I tried to determine the share of Ti replaced by Si at which TiO2 (P4_2/mnm) reaches an electronic permittivity of 8.1, allowing a deviation of 0.2. All runs were done with PBEsol in VASP 6.6.1. I could only run the calculations at 0, 25, 50, 75 and 100 %.

My first run, at 75 %, gave 4.6. Since the result was too low and a single run did not show the direction, I ran a second calculation at 25 %, which gave 7.0.

From a linear estimate based on the last two runs, the target should be at about 2 %. I ran the closest available setting, 0 %, and got 8.0. The result is within the tolerance, which ended the search after three runs.